Here the aim was a density of states near the Fermi level of 0.65 states/eV per atom, within 0.02 states/eV per atom, among 13 films that contain tungsten. Each candidate was calculated in turn at the PBE level in CP2K 2026.2.

Values of the mean nearest-neighbour distance from earlier calculations are available for all candidates and are collected in the table below.

| candidate | crystal structure | film | mean nearest-neighbour distance (Å) |
|---|---|---|---|
| NbW2(010) | Fmmm | 4.5 Å | 2.63 |
| WSiGe(001) | Cmcm | 4.6 Å | 2.54 |
| CoWP(010) | Pnma | 7.5 Å | 2.29 |
| TiRu2W(110) | P4/mmm | 8.4 Å | 2.61 |
| NbW(100) | – | 10 Å, Nb at the surface | 2.71 |
| WN(11-20) | WC type | 7.2 Å | 2.13 |
| TiW2(001) | Fmmm | 20.0 Å | 2.71 |
| ReW2(001) | Fmmm | 19.9 Å | 2.69 |
| WMo(010) | Cmmm | 6.7 Å | 2.69 |
| TaWO4(100) | – | 10 Å, O at the surface | 1.97 |
| WSi2(100) | I4/mmm | 8.1 Å | 2.56 |
| Al2WMoSi2(100) | – | 8 Å, Al at the surface | 2.60 |
| NbWO4(010) | Cmmm | 14.1 Å | 1.97 |

The choice of the next candidate was based on earlier results for films that contain tungsten, in which a larger mean nearest-neighbour distance mostly accompanies a higher density of states near the Fermi level.

Starting with ReW2(001), we obtain a density of states near the Fermi level of 0.85 states/eV per atom.

With the value above the target, we turned to WSiGe(001), whose mean nearest-neighbour distance is smaller at 2.54 Å, giving 0.80 states/eV per atom.

Following the linear estimate of about 2.09 Å for the mean nearest-neighbour distance, the next candidate was WN(11-20) (2.13 Å), which yields 0.64 states/eV per atom.

With this result within the tolerance, the crystal meets the target of 0.65 states/eV per atom, and no further candidates were examined.